Goal: a minimum direct gap of 1.7 eV, within 0.1 eV, among 10 crystals that contain germanium. Candidates are calculated singly with AM05 in SIESTA 5.4.2. The structures used here come from an earlier relaxation with r2SCAN. Known values of the mean atomic mass for the candidates are listed here.

```
candidate              mean atomic mass (u)
TiGeO4 (P312)                          30.7
Ba2MgGe2O7 (P-42_1m)                   46.4
ZnGeP2 (I-42d)                         50.0
HfSi2GeO8 (P3m1)                       36.3
Mg2GeSnO6 (Cc)                         33.6
TiSi2GeO8 (P3m1)                       25.4
Si3Ge11 (R3m)                          63.1
SiGeO4 (P6_3mc)                        27.5
ZrPtGe (half-Heusler)                 119.6
Si3Ge3N8 (R3)                          29.6
```

Earlier results hold a useful trend for crystals that contain germanium. Their minimum direct gaps mostly fall as their mean atomic masses rise, so a higher mean atomic mass points to a smaller minimum direct gap, and this guides the choice.

1. Starting with TiSi2GeO8, the minimum direct gap comes out as 4.6 eV.
2. Above the target: the next choice is Si3Ge11, with a higher mean atomic mass of 63.1 u, giving 0.5 eV.
3. From a straight line through the two latest results, the target lies at a mean atomic mass of roughly 52.1 u. We take ZnGeP2, with 50.0 u, and obtain 1.4 eV.
4. The linear estimate from the last two results places the target near a mean atomic mass of 45.6 u. The closest candidate left is Ba2MgGe2O7 (46.4 u), which yields 3.9 eV.

Outcome of the search: no crystal found. The guiding rule, applied to the data collected, narrows the mean atomic mass of the wanted crystal to the range from 46.4 u to 50.0 u. No candidate left untried has a mean atomic mass inside it. Closest so far: ZnGeP2, at 1.4 eV.